This section describes a search: at which biaxial strain in the (11-20) plane does the mean nearest-neighbour distance of HfSi2N4 (R3m) come to 1.8641 Å, within 0.0010 Å? The calculations were done with PBEsol, using VASP. Keep in mind that calculations can be run only at -3, -2, -1 and 0 %, so the answer has to be one of these settings.

A first run at -3 % yields 1.8460 Å. The result so far is too low, and stretching a crystal usually moves its atoms apart. On that basis the search continues with -2 %, which returns 1.8535 Å. Drawing a straight line through the last two results, we expect the target at about -0.6 %. The nearest setting we can use is -1 %, and it gives 1.8605 Å. Still short of the target, though the direction is right. A run at 0 % gives 1.8668 Å. No setting reaches the target of 1.8641 Å within the tolerance. The neighbouring settings -1 % and 0 % give results on either side of it, but neither is close enough. The closest is 0 %, with 1.8668 Å. A straight line between the two results reaches the target at about -0.4 %.